To pin down the strain along [010] under uniaxial stress at which MgZnCdHg3Te6 (P1) had a volume per atom of 34.12 Å³, within 0.03 Å³, a series of r2SCAN runs was made in VASP 6.6.1. Only a fixed set of settings was available for the simulations: 0, +1.2, +2.4 and +3.6 %.

The initial run was made at 0 % and gave 33.92 Å³. With the current value too low, the search drew on a basic fact: stretching a crystal usually gives it more volume. Following it, the next run was made at +2.4 % and gave 34.20 Å³. According to a linear estimate from the last two points, the target lay at about +1.7 %. The run at +1.2 %, the nearest setting, gave 34.06 Å³. The target of 34.12 Å³ lay between the results for +1.2 % and +2.4 %, two neighbouring settings, but neither came within the tolerance. The closer of the two was +1.2 %, at 34.06 Å³. A straight line between the two results reached the target at about +1.7 %.

The following table gathers the runs described so far, from first to last.

```
strain (%)  volume per atom (Å³)
0                          33.92
2.4                        34.20
1.2                        34.06
```